Dependence of the in-plane stress of SiGeO4 (I4_1md) on biaxial strain in the (001) plane

For SiGeO4 (I4_1md), we seek the biaxial strain in the (001) plane at which the in-plane stress comes to -16.7 GPa within 1.0 GPa, using PBEsol+D3(BJ) calculations in VASP. Calculations are available only at -3, -1.5, +1.5 and +3 %, so the answer must be chosen from these settings.

In the first run, at +3 %, the value obtained is 11.4 GPa. It is known that more stretching needs more tensile stress. The present value is too high, so the search moves to +1.5 % and obtains 6.3 GPa. As the previous step helped but did not suffice, the setting is moved on to -1.5 %. The result is -7.6 GPa. A linear estimate places the target at about -3.5 %. At -3 %, the nearest available setting, the result is -16.3 GPa. With this result inside the tolerance, the search stops.

The following table summarizes every run in the sequence in which it was carried out.

```
strain (%)  in-plane stress (GPa)
3                            11.4
1.5                           6.3
-1.5                         -7.6
-3                          -16.3
```